## Tuning the volume per atom of Ga2AsP (Cm) by biaxial strain in the (010) plane

This memo records a search for the biaxial strain in the (010) plane at which Ga2AsP (Cm) reaches a volume per atom of 22.335 Å³, give or take 0.050 Å³. All runs use PBEsol in the unnamed code. The settings open to me are 0, +1, +2 and +3 %. Nothing in between can be run.

The first run, at 0 %, gives 21.327 Å³. The value so far is too low. Since stretching a crystal usually gives it more volume, I moved to +2 %, which gave 21.970 Å³. From the last two runs, a linear estimate points to about +3.1 %, so I chose +3 % as the nearest available setting. It gives 22.309 Å³. The result is within tolerance of the target, so no further runs are needed. Total: three runs.